Find one of 9 sheets that contain iodine whose electron affinity is 4.375 eV, within 0.040 eV. You compute the candidates one after another using LDA in VASP. Before these calculations, another method, PBE+D3(BJ), relaxed the structures.

The table below lists the band gap of each candidate, taken from earlier calculations.

```
candidate,form,band gap (eV)
Bi2PICl2,2 layers,0.96
CaPb3I8,2 layers,2.57
CdGeI4,single layer,1.84
BiI3,single layer,2.44
CuI,3 layers,1.59
Ga2Te2ICl,4 layers,1.37
AsI3,4 layers,1.83
LaYI2O2,2 layers,3.42
BiSbS2I2,2 layers,1.51
```

The choice follows a trend from earlier results for sheets that contain iodine. Where the band gap is larger, the electron affinity is mostly smaller.

1. For LaYI2O2, the first candidate, you obtain 3.127 eV.
2. To raise the value, you take AsI3, with a smaller band gap (1.83 eV), and obtain 4.389 eV.

The value is close enough to 4.375 eV, so this crystal is the answer.